# A crystal with the wanted mean nearest-neighbour distance among crystals that contain silicon

The aim is to find, among 15 crystals that contain silicon, one with a mean nearest-neighbour distance of 2.04 Å, within 0.04 Å. We calculate the mean nearest-neighbour distance for one candidate at a time with RPBE in VASP 6.6.1.

The mean atomic mass is already known for every candidate and is listed below.

| candidate | structure | mean atomic mass (u) |
|---|---|---|
| TaSi2 | I4/mmm | 79 |
| Ni2Pt2MoSi4 | P3m1 | 80 |
| NiSi2 | fluorite | 38 |
| CoNiSi4 | P4/nmm | 38 |
| ZrTi2VSi2Ge2 | Pmmm | 55 |
| SiC | P6_3mc | 20 |
| Si5SnC2 | Cm | 35 |
| HfSi | Cmmm | 103 |
| Si11Ge | Cm | 32 |
| ScVSi2O8 | I-4m2 | 23 |
| PdWSi | half-Heusler | 106 |
| SnSiO4 | P-3m1 | 35 |
| WMoSi | half-Heusler | 103 |
| Ir2RuSi6 | I4/mmm | 73 |
| SiGe | P3m1 | 50 |

For crystals that contain silicon, earlier results point to a rule: a higher mean atomic mass usually means a larger mean nearest-neighbour distance. That guides the choice of candidates.

The search begins with PdWSi, at 2.57 Å. The result is above the target, so the next candidate should have a lower mean atomic mass. ZrTi2VSi2Ge2, with 55 u, comes out at 2.62 Å. That went the wrong way: ZrTi2VSi2Ge2 is further from the target, which shows that the mean atomic mass doesn't decide everything. We carry on. Since that is too high, we pick SiC, whose mean atomic mass is lower at 20 u. Its result is 1.90 Å. Drawing a straight line through the last two points, the target should sit near a mean atomic mass of 27 u. ScVSi2O8 is nearest among those left, with 23 u, and comes out at 1.71 Å. Against the rule of thumb, ScVSi2O8 moved the result away from the target. The mean atomic mass clearly isn't the whole story, so the search goes on. Since that is too low, we pick SiGe, whose mean atomic mass is higher at 50 u. Its result is 2.43 Å. That is too high, so next comes a crystal with a lower mean atomic mass: Si5SnC2, at 35 u. It gives 2.06 Å. This is the crystal the search was after, found after six runs.